### Finding the uniaxial strain along z that gives SnS2 (CdI2 type) the wanted minimum direct gap

We're searching for the uniaxial strain along z that gives SnS2 (CdI2 type) a minimum direct gap of 1.71 eV, plus or minus 0.02 eV, by running PBE+D3(BJ) in the unnamed code at several settings. We can only run the calculation at a fixed set of settings, namely -4.68, 0, +1.34 and +3.14 %.

So first we try −4.68 %. That gives 1.39 eV.

So the opening run was at the edge of the range, and it gave too low a value. There is no room to go further out, which means every remaining candidate is on one side. We take 0 % next and get 1.70 eV.

That meets the target of 1.71 eV within the tolerance. The search took two runs in total.